### The thickness of a film with (10-10) faces at which NiPtTe2 (P-3m1) attains a given density of states near the Fermi level

To determine the thickness of a film with (10-10) faces at which NiPtTe2 (P-3m1) attains a density of states near the Fermi level of 0.62 states/eV per atom, within 0.01 states/eV per atom, a series of PBE calculations was carried out in GPAW. Only the settings 3.6, 7.2, 10.8 and 14.5 Å can be examined, as the runs are restricted to these values.

The value obtained at 14.5 Å, the starting point, is 0.65 states/eV per atom.

With the first run placed at one end of the range of settings and its result too high, the remaining candidates all lay on one side, and the following run, at 10.8 Å, gave 0.62 states/eV per atom.

This is close enough to the target of 0.62 states/eV per atom, and the search ended after two runs.